We searched for the pressure that brought the mean nearest-neighbour distance of Cu2O (Pn-3m) to 1.851 Å, to within 0.003 Å, using rigid-ion Morse calculations in LAMMPS. Only a fixed set of settings was available for the simulations: 0, 4, 8, 12 and 16 GPa.

The first run, at 12 GPa, gave 1.800 Å. The value so far was too low. Since pressure usually brings the atoms closer together, the next run used 4 GPa, which gave 1.829 Å.

Fitting a straight line to the last two runs gave an estimate of about −2.1 GPa. The closest available setting was 0 GPa, and it yielded 1.849 Å. That settled it. The result lay within the tolerance, and three runs had been enough.